Finding the biaxial strain in the (111) plane that gives Ru (fcc) a wanted in-plane stress

For Ru (fcc), we look for the biaxial strain in the (111) plane that brings the in-plane stress to 6.41 GPa, within 0.70 GPa. Each setting is calculated with r2SCAN, using VASP 6.6.1. The calculations are limited to -1, -0.5, +0.5 and +1 %, and no other settings are possible.

We start at +0.5 % and obtain 3.54 GPa. So far the result is too low. From physics we know that more stretching needs more tensile stress. Following that, the next run is at +1 %, which gives 6.89 GPa. Since this lies within the tolerance, the setting is accepted and the search ends.